## Finding the number of layers at which HfSe2 (CdI2 type) reaches a target band gap

The question is at which number of layers the band gap of HfSe2 (CdI2 type) reaches 0.76 eV, within 0.01 eV. This can be answered with calculations using PBE in PySCF 2.15.1. For the structures themselves, a relaxation with r2SCAN+D3(BJ) was done first, and these calculations start from it. Only the following settings can be run: 1, 2, 3 and 4 layers.

The first calculation is at 2 layers and yields 0.69 eV. This is too low. One run does not show which direction to move in, so the second run is at 4 layers, giving 0.65 eV. The result got further from the target, so I switched direction and tried 1 layer, which gives 0.76 eV. So 1 layer does the job, giving 0.76 eV. That took three runs altogether.

Below is a summary of the runs discussed so far, listed in the order they were done.

| layers | band gap (eV) |
|---|---|
| 2 | 0.69 |
| 4 | 0.65 |
| 1 | 0.76 |